Screening of crystals of three elements for a target maximum zone-centre phonon frequency without LO shift

We searched 15 crystals of three elements for a crystal whose maximum zone-centre phonon frequency without LO shift equals 244.3 cm⁻¹ to within 20.0 cm⁻¹, calculating one candidate at a time with PBE in CP2K.

The search was guided by the known mean atomic mass of each candidate, given in the table below.

| candidate | structure | mean atomic mass (u) |
|---|---|---|
| TaCo2Ir | P4/mmm | 122.8 |
| Al2InBi3 | P3m1 | 132.6 |
| Ta2CS | R-3m | 101.5 |
| Ca3Se2S | P-6m2 | 51.7 |
| LaPd2Ge2 | I4/mmm | 99.4 |
| YAlN2 | P4/mmm | 36.0 |
| RbLuO2 | R-3m | 73.1 |
| YTaO4 | P-4m2 | 55.6 |
| Al2RhIr | P4/mmm | 87.3 |
| SrZrSb2 | R-3m | 105.6 |
| CsCaBr3 | cubic perovskite | 82.5 |
| HfSnO3 | cubic perovskite | 69.0 |
| Li2SnPb | Heusler | 84.9 |
| ZrCo3B2 | P6/mmm | 48.3 |
| PdIrGe | P4/nmm | 123.8 |

Candidates were selected using the trend found earlier for crystals of three elements: a higher mean atomic mass mostly came with a lower maximum zone-centre phonon frequency without LO shift.

A first calculation for YTaO4 yielded a maximum zone-centre phonon frequency without LO shift of 653.9 cm⁻¹.

The next candidate, TaCo2Ir, was chosen for its higher mean atomic mass of 122.8 u, because the previous value was too high. It gave 235.9 cm⁻¹.

This value agreed with the target of 244.3 cm⁻¹ within the tolerance, and the crystal was taken as the one sought.